I looked for a crystal among 11 crystals that contain carbon with a maximum zone-centre phonon frequency without LO shift of 713 cm⁻¹, within 40 cm⁻¹, calculating the maximum zone-centre phonon frequency without LO shift for one candidate at a time with PBEsol in VASP.

Earlier calculations provide the mean nearest-neighbour distance for each candidate, as listed in the following table.

```
candidate  structure  mean nearest-neighbour distance (Å)
KCaCO3F        P-6m2                                 1.77
AlGaCO        P6_3mc                                 1.93
MgCN2          I-42d                                 1.43
Si3CO8          C2/m                                 1.66
Hf2CO6          C222                                 1.62
Si2SnCO8        Immm                                 1.69
MoC        rock salt                                 2.16
LiHgC12       P6/mmm                                 1.66
ZnCdC2O6         R-3                                 1.48
SnC         wurtzite                                 2.18
BaSnCO          P3m1                                 2.23
```

Earlier results for crystals that contain carbon show that those with a larger mean nearest-neighbour distance mostly have a lower maximum zone-centre phonon frequency without LO shift. I used this to guide the choice of the next candidate.

1. The first candidate is LiHgC12, whose maximum zone-centre phonon frequency without LO shift comes out as 1411 cm⁻¹.
2. Because this is too high, I picked MoC next, with a larger mean nearest-neighbour distance (2.16 Å). The calculation yields 404 cm⁻¹.
3. A straight line through the last two results puts the target at a mean nearest-neighbour distance of about 2.01 Å. Of the remaining candidates, AlGaCO comes nearest (1.93 Å), and it gives 826 cm⁻¹.

I stopped the search at this point. The results and the search rule put the wanted mean nearest-neighbour distance between 1.93 Å and 2.16 Å, but no untried candidate lies in this interval. Of the crystals I computed, AlGaCO came closest, at 826 cm⁻¹.